At which biaxial strain in the (0001) plane does the band gap of Si5PbN8 (R-3m) come to 1.840 eV, within 0.030 eV? This is determined by calculations with GFN1-xTB in tblite. No settings other than -1.5, -0.75, 0, +0.75 and +1.5 % can be run.

The initial calculation is made at -0.75 % and returns 1.911 eV.

The result lies above the target. A second run at 0 % is made to find the direction and yields 1.758 eV.

The search stops here without a result inside the tolerance. The target, 1.840 eV, falls between the values from the neighbouring settings -0.75 % and 0 %. Setting -0.75 % gives the closest value, 1.911 eV. By linear interpolation, the target would be reached at about -0.40 %.